This search looked for the strain along [0001] under uniaxial stress that brought the uniaxial stress of Mg2SnF6 (P-62m) to 0.8 GPa, within 0.1 GPa, using PBEsol calculations in VASP. The calculations could be set up only at the following settings: -1, -0.5, +0.5 and +1 %.

At −1 %, the first result was −0.8 GPa. The value so far was too low. Since more stretching needs more tensile stress, the next run used +0.5 %, which gave 0.4 GPa. A linear estimate from the last two runs put the target at about +1.00 %, so the next run was at +1 %, the closest setting available. It gave 0.8 GPa. This met the target within the tolerance. In all, three runs were made.